Let's find which strain along [100] under uniaxial stress brings the volume per atom of GaTlTeSe (Fmmm) to 27.71 Å³, within 0.02 Å³. The calculations use PBEsol in GPAW 26.7.0. We can only run the calculation at a fixed set of settings, namely -1.6, -0.8, 0, +0.8 and +1.6 %.

Our first setting is 0 %, and it gives 27.51 Å³.

The value so far is too low. We know that stretching a crystal usually gives it more volume, so the next setting should lie on the side that corrects this. That points to +1.6 %, which gives 27.71 Å³.

This is close enough to the target of 27.71 Å³, and we can stop.